Which of 13 crystals of space group P-43m has a Debye temperature of 355.66 K, within 30.00 K? We calculated the Debye temperature with PBEsol in Quantum ESPRESSO 7.5, one candidate at a time. Values of the volume per atom from earlier calculations are collected for all candidates in the following table.

| candidate | volume per atom (Å³) |
|---|---|
| B4As3N | 11.437 |
| Na7LiS4 | 22.074 |
| In3BP4 | 21.130 |
| Nb4Fe4Sb3As | 16.514 |
| YSc3Pt4Sb4 | 21.475 |
| Ga3BP4 | 17.640 |
| NbAg3S4 | 26.129 |
| CdHg3Se4 | 28.758 |
| Al3BP4 | 17.966 |
| Si3SnC4 | 11.554 |
| Na3CaBiSe4 | 31.268 |
| Na5Li3Te4 | 28.540 |
| AlB3N4 | 6.970 |

Earlier results establish a tendency within crystals of space group P-43m: those with a larger volume per atom mostly have a lower Debye temperature. The candidates were chosen with this in mind.

The search started with Nb4Fe4Sb3As, whose Debye temperature comes out as 421.04 K. The value lies above the target. The next candidate, Al3BP4, has a larger volume per atom of 17.966 Å³ and gives 610.02 K. The value for Al3BP4 departs further from the target, against the expected trend, so the volume per atom evidently does not determine the outcome alone. With the value above the target, the search moved to Na7LiS4, a crystal with a larger volume per atom (22.074 Å³), which gives 354.44 K. The result lies within the tolerance, and this crystal is therefore the one sought.